We want the density of Nb2CN (Pmm2) to be 7.54 g/cm³, within 0.02 g/cm³. The question is which biaxial strain in the (100) plane gives this. Calculations with SevenNet-l3i5 in SevenNet answer it. The allowed settings are -2, -1, 0, +1 and +2 %. We cannot run a calculation at any other setting.

At 0 %, the first calculation gives 7.64 g/cm³.
The value so far is too high. We know that stretching a crystal usually lowers its density. So the next setting is +1 %, on the side this points to. It gives 7.54 g/cm³.
The target of 7.54 g/cm³ is reached within the tolerance. The search ends after two runs.